I want to find, among 9 crystals of space group C2/m, one with a formation energy of -1.86 eV/atom within 0.09 eV/atom. Each candidate is calculated separately with SevenNet-l3i5 in SevenNet 0.13.0.

From earlier calculations, the candidates have the following mean nearest-neighbour distances.

```
candidate   mean nearest-neighbour distance (Å)
ZrTiMo2C4                                  2.16
Li2AlGaO4                                  2.00
Ti2TaNb2N5                                 2.14
SiGe                                       2.40
Sr2RuBiO6                                  2.13
Sr2MgB2O6                                  1.67
Y2ScInN4                                   2.34
PdPtTe4                                    2.72
Ta6Nb                                      2.87
```

I choose using a trend from earlier results for crystals of space group C2/m: where the mean nearest-neighbour distance is larger, the formation energy is mostly higher as well.

I start with Ti2TaNb2N5, whose formation energy comes out as -1.28 eV/atom.

To bring the value down I need a smaller mean nearest-neighbour distance, so I calculate Sr2RuBiO6 (2.13 Å) and find -1.81 eV/atom.

The result is within the tolerance, so this is the crystal I wanted.